In this example, the question is which of 10 crystals that contain tin has a Fermi velocity of 5.830 ×10⁵ m/s, within 0.300 ×10⁵ m/s. We calculate the Fermi velocity for one candidate at a time, using r2SCAN+rVV10 in VASP 6.6.1. These calculations start from structures that had already been relaxed with PBEsol. Before starting, here is the mean atomic mass of each candidate, which is already known.

| candidate | structure | mean atomic mass (u) |
|---|---|---|
| TiNi2Sn | Heusler | 70.99 |
| InAg2Sn | P4/mmm | 112.32 |
| Fe3Sn | Fm-3m | 71.56 |
| ZrCo2Sn | Heusler | 81.95 |
| SiGeSn2 | Cm | 84.53 |
| ZrNi2Sn | Heusler | 81.83 |
| SrGeSn | P-6m2 | 92.99 |
| InAu2Sn | P4/mmm | 156.87 |
| MnNi2Sn | Heusler | 72.76 |
| HfNi2Sn | Heusler | 103.65 |

Since earlier results for crystals that contain tin show that a higher mean atomic mass mostly comes with a higher Fermi velocity, the mean atomic mass gives us a hint about where to look.

1. First on the list is Fe3Sn, which gives a Fermi velocity of 3.585 ×10⁵ m/s.
2. Because the result is too low, we choose SrGeSn, whose mean atomic mass of 92.99 u is higher. Its result is 7.349 ×10⁵ m/s.
3. A straight line through the last two results puts the target at a mean atomic mass of about 84.34 u. Among the crystals left, SiGeSn2 comes nearest (84.53 u), and it gives 9.833 ×10⁵ m/s.
4. The result for SiGeSn2 moved away from the target, against the rule of thumb. So mean atomic mass is not all that counts, and the search continues. Because the result is too high, we choose MnNi2Sn, whose mean atomic mass of 72.76 u is lower. Its result is 5.739 ×10⁵ m/s.

That value is close enough to the target of 5.830 ×10⁵ m/s, and this crystal is the one the search was after. It took four runs.